Using VASP with rev-vdW-DF2, we change the biaxial strain in the (100) plane for SnSe (Pnma) until its mean nearest-neighbour distance lies within 0.001 Å of 2.785 Å. Runs can be done only at -2.4, -1.6, -0.8 and 0 %.

The first run, at 0 %, gives 2.780 Å.

Since the first run, at an extreme setting, came out too low, the search can only move in one direction. -1.6 % is next and yields 2.785 Å.

The result is close enough to 2.785 Å, and the search ends here.